Here is our question. At which biaxial strain in the (100) plane does the volume per atom of Cd3SeS2 (Cm) reach 27.390 Å³, within 0.030 Å³? We answer it with MACE-MPA-0 calculations in MACE. Only the following settings can be chosen for a run: -2.25, -1.5, -0.75 and 0 %.

Our starting point is -1.5 %. There the calculation gives 27.206 Å³. The current value is too low. Here the physics helps, since stretching a crystal usually gives it more volume. The next setting is therefore -0.75 %. It gives 27.385 Å³. That is what we wanted. The target of 27.390 Å³ is reached within the tolerance, and the search ends after two runs.